Selecting from films that contain copper by work function

Using VASP with PBE, we screen 16 films that contain copper one by one for a work function of 4.623 eV within 0.050 eV.

Each candidate's mean nearest-neighbour distance, taken from earlier calculations, is listed in the table.

| candidate | crystal structure | film | mean nearest-neighbour distance (Å) |
|---|---|---|---|
| InNiCu(11-20) | P3m1 | 6.5 Å | 2.5679 |
| ZnNiCuPt(110) | Pmm2 | 8.7 Å | 2.5706 |
| CoCuSi2(010) | Pmn2_1 | 5.2 Å | 2.3213 |
| Zr2CuOs(110) | P4/mmm | 4.6 Å | 2.6547 |
| Ni2Cu3Pt(111) | – | 13 Å, Pt at the surface | 2.3657 |
| Cu5Au2(0001) | – | 15 Å, Au at the surface | 2.5644 |
| In2Cu(010) | C2/m | 3.5 Å | 2.6160 |
| CuSe2(001) | Pnnm | 9.5 Å | 2.4101 |
| CuAuSn8(010) | C222 | 17.7 Å | 2.7916 |
| AlNiCu(100) | Imm2 | 6.9 Å | 2.4718 |
| Al4Cu(001) | – | 12 Å, Al at the surface | 2.6449 |
| K2InCuP2(001) | – | 7 Å, K at the surface | 2.8031 |
| Al3Cu2(111) | – | 12 Å, Cu at the surface | 2.6061 |
| Cu2Ru(001) | I4/mmm | 17.5 Å | 2.5629 |
| TiCuSb(11-20) | P6_3/mmc | 9.0 Å | 2.6775 |
| NiCu2Pt(010) | C2/m | 8.0 Å | 2.5059 |

Guided by earlier results, in which films that contain copper with a larger mean nearest-neighbour distance mostly show a smaller work function, the search proceeds accordingly. We start with Al4Cu(001), whose work function comes out as 4.254 eV. The value is too low. Al3Cu2(111), with a smaller mean nearest-neighbour distance (2.6061 Å), gives 4.613 eV. With this result, the crystal matching 4.623 eV is found.